This search covers 12 crystals that contain oxygen. The goal is a band gap of 1.713 eV within 0.200 eV, and we calculate candidates one at a time using WC in Quantum ESPRESSO 7.5. The crystal structures used here had been relaxed beforehand with PBEsol. Below is the mean atomic mass for all candidates, known before the search starts.

| candidate | structure | mean atomic mass (u) |
|---|---|---|
| SiO2 | P2_13 | 20.03 |
| V2RuBiO6 | R3 | 50.79 |
| Nb2O5 | I4/mmm | 37.97 |
| Ti2MnSnO6 | R3 | 36.54 |
| HfSiO4 | P2 | 45.10 |
| Al2MoO6 | P-31m | 27.32 |
| LiAg3O2 | Ibam | 60.42 |
| Hf2TiVO8 | P2 | 48.65 |
| Na2BH4ClO4 | P4/nmm | 13.36 |
| Zr4HfO10 | I4/mmm | 46.89 |
| MgCu3O4 | P3m1 | 34.87 |
| RbKTc2O8 | I-4 | 37.21 |

Among crystals that contain oxygen, a higher mean atomic mass has mostly gone with a smaller band gap in earlier results. We use that to guide the choice. First up is MgCu3O4, with a band gap of 0.000 eV. Below the target. SiO2 has a lower mean atomic mass, 20.03 u, and gives 5.713 eV. Drawing a straight line through the last two points, the target should sit at a mean atomic mass near 30.42 u. The closest remaining candidate is Al2MoO6 at 27.32 u, which gives 1.681 eV. This is the crystal we were looking for, so the search stops here.